The aim was to find the biaxial strain in the (10-10) plane that brings the strain normal to the plane of TaCuN2 (R-3m) to 0.96 %, within 0.09 %. The calculations used PBE in CP2K. No setting other than -1.6, -0.8, +0.8 and +1.6 % is accessible to the calculations.

A first calculation at +0.8 % yielded -0.43 %.

So far the result is too low. It is known that a crystal that is stretched in a plane usually gets thinner across it. The search therefore moves to -1.6 %. There the value is 0.94 %.

This lies within the tolerance of the target value. No further runs are needed.